# Finding the biaxial strain in the (0001) plane at which Fe5Si3 (P6_3/mcm) reaches a target net spin moment per atom

The task is to find the biaxial strain in the (0001) plane at which Fe5Si3 (P6_3/mcm) has a net spin moment per atom of 1.030 μB, to within 0.008 μB. Calculations with r2SCAN, performed in VASP, provide the answer. Before the present calculations, all structures were relaxed with PBEsol. Only the settings -3.6, -2.4, -1.2 and 0 % can be used in the calculations.

A first calculation is made at 0 %. The result is 1.101 μB. An initial value above the target, obtained at the limit of the range, left settings on only one side to try. Next was -2.4 %: 1.053 μB. The last two runs suggest, by a linear estimate, a setting of about -3.5 %. The closest one available is -3.6 %, and it yields 1.011 μB. No available setting meets the tolerance. The target of 1.030 μB falls between the results for the neighbouring settings -3.6 % and -2.4 %, and the closest result is that of -3.6 %, namely 1.011 μB. Linear interpolation between the two places the target at about -3.1 %.